**Finding the biaxial strain in the (010) plane at which Si3Ge3N8 (C2) reaches a set minimum direct gap**

Using PBE+D3(BJ) in SIESTA 5.4.2, runs at several settings of biaxial strain in the (010) plane are made until the minimum direct gap of Si3Ge3N8 (C2) lies within 0.02 eV of 2.77 eV. The crystal structures were relaxed beforehand with another method, PBE. Only the following settings are available: -1.2, 0, +1.2 and +2.4 %.

At 0 %, the first run gives 2.89 eV. Too high so far. A second run at +2.4 %, needed to see the direction, gives 2.59 eV. Next comes +1.2 %, the available setting nearest to +1.0 %, where a straight line through the last two runs reaches the target. It gives 2.76 eV. Since this lies within the tolerance of the target value, no further runs are needed.